# The band gap of crystals that contain phosphorus and the search for a wanted value

The task is to find one of 13 crystals that contain phosphorus whose band gap is 0.584 eV, within 0.060 eV. The band gap is obtained from calculations with LDA in Quantum ESPRESSO, made for a single candidate at a time. Before these calculations were made, the structures had been relaxed with a different method, PBE. The mean atomic mass is already known for every candidate and is listed in the table below.

| candidate | mean atomic mass (u) |
|---|---|
| AlGa2P3 (Imm2) | 43 |
| Ga2InAs2P (P3m1) | 73 |
| Al3In3SbAs3P2 (P31m) | 69 |
| Al3BP2N2 (Pm) | 23 |
| CoMoP2 (P-3m1) | 54 |
| In4As3P (P3m1) | 89 |
| SnP (P-3m1) | 75 |
| Pd16SbPI2 (I-4) | 105 |
| AlIn2AsP2 (P3m1) | 66 |
| Ga4As3P (P3m1) | 67 |
| Al4As3P (P3m1) | 45 |
| In4As3P (P-43m) | 89 |
| B2PN (P-4m2) | 17 |

Earlier results for crystals that contain phosphorus show that those with a higher mean atomic mass mostly have a smaller band gap. This guides the choice among the candidates.

The first candidate is AlGa2P3, whose band gap comes out as 1.526 eV. Since the result exceeds the target, we turn to a higher mean atomic mass and take In4As3P (P3m1), with 89 u, which gives 0.000 eV. As the last result is too low, we move to AlIn2AsP2, whose mean atomic mass is lower at 66 u, and obtain 0.578 eV. The value lies within the tolerance, so this is the crystal the search was meant to find.